I want to find the biaxial strain in the (010) plane at which NaLiB2F8 (Amm2) has a minimum direct gap of 8.440 eV, within 0.008 eV. For this, I run PBEsol calculations in VASP. The set of settings I can compute is fixed to -1, -0.5, 0, +0.5 and +1 %, and no other setting can be checked.

I start at 0 %. The result is 8.353 eV.

Too low so far. Since a single point does not tell me the direction, I run at −1 % as well and obtain 8.438 eV. With this the target is met, and I close the search after two runs.